# Screening aluminium-doped crystals for a target substitution energy

This section searches 10 aluminium-doped crystals for one with a substitution energy of 2.088 eV, within 0.100 eV, calculating one candidate at a time with PBEsol in the unnamed code.

From earlier calculations, the change in volume per atom of every candidate is already known, as listed below.

```
candidate   crystal structure                      defect  change in volume (%)
PbO2                     Pnma  Al-doped, cell of 24 atoms                  -2.4
ThLaPt4Si4               Cmmm  Al-doped, cell of 30 atoms                   0.5
RuB2                     Pmmn  Al-doped, cell of 24 atoms                   4.7
V2GaC                P6_3/mmc  Al-doped, cell of 32 atoms                   0.1
SnPb4TeSe4                 Cm  Al-doped, cell of 30 atoms                  -2.4
Fe                        bcc  Al-doped, cell of 32 atoms                   0.6
Ag                        fcc  Al-doped, cell of 27 atoms                  -0.2
WSi2                   I4/mmm  Al-doped, cell of 27 atoms                   0.9
BaSn3S4                    Pm  Al-doped, cell of 32 atoms                  -1.0
Ta5Si3                 I4/mcm  Al-doped, cell of 32 atoms                   0.6
```

Since earlier results for aluminium-doped crystals show a higher substitution energy mostly where the change in volume per atom is larger, the candidates are chosen with this in mind.

Starting with Al-doped Fe, the calculation gives -0.768 eV.

This is too low, so a crystal with a larger change in volume per atom comes next: Al-doped RuB2, whose change in volume per atom is 4.7 %. It gives 2.042 eV.

At 2.042 eV, the value for Al-doped RuB2 meets the target of 2.088 eV, found after two runs.